The minimum optical phonon frequency of BaGaGeH (P3m1) as a function of biaxial strain in the (11-20) plane

The study seeks the biaxial strain in the (11-20) plane at which BaGaGeH (P3m1) has a minimum optical phonon frequency of 77 cm⁻¹, within 1 cm⁻¹. We run PBE in VASP to find it. Runs are available at 0, +1.5, +3 and +4.5 % and at no other setting.

A first calculation at +3 % gives 83 cm⁻¹.

Too high so far. Lacking a direction from a single run, we calculate at 0 % and obtain 96 cm⁻¹.

A straight line through the last two runs reaches the target at about +4.4 %. The nearest available setting, +4.5 %, gives 77 cm⁻¹.

With this the search reaches 77 cm⁻¹ within the tolerance and stops.